**Finding the pressure that gives BeSe (NiAs type) a chosen lattice parameter c**

The question is which pressure gives BeSe (NiAs type) a lattice parameter c of 5.44 Å, with a tolerance of 0.01 Å. Runs with PET-OMat-S+D3(BJ) in UPET settle it. The calculations cover only the settings 0, 2, 4, 6 and 8 GPa.

A first calculation at 0 GPa returns 5.47 Å. So far the value is too high. Given that pressure usually shortens the lattice parameters, the search turns to 4 GPa, where the calculation yields 5.40 Å. A straight line through the two latest runs meets the target near 1.7 GPa. The closest setting on offer is 2 GPa. It returns 5.43 Å. With this value inside the tolerance, the search stops. It takes three runs in all.

The following table lists every run described above, in the order in which it was made.

```
pressure (GPa)  c (Å)
0                5.47
4                5.40
2                5.43
```